# Screening crystals of space group P4mm for a target band gap

We look among 10 crystals of space group P4mm for one with a band gap of 2.8 eV, within 0.1 eV. Each candidate is calculated separately with SCAN in GPAW. Keep in mind that the geometries come from a PBE relaxation carried out beforehand. The mean atomic mass is already known for every candidate and is listed below.

```
candidate,mean atomic mass (u)
NaSr2CBr,58.0
Al3FeNi3Cu,47.1
KNaLi2Se2,39.0
Al3GaFeNi3,47.8
SrTiO3,36.7
LiZnFe2As2,55.6
WMoO6,47.0
ZnCrAlFe,50.1
CaTiO3,27.2
InTlBrCl,108.6
```

What we know from crystals of space group P4mm is that a higher mean atomic mass tends to come with a smaller band gap. The choice of candidates follows from this.

1. Starting with Al3GaFeNi3, we find a band gap of 0.0 eV.
2. With the value too low, the next choice is CaTiO3, which has a lower mean atomic mass of 27.2 u and gives 2.8 eV.

After two runs, CaTiO3 gives 2.8 eV and meets the target, so we stop.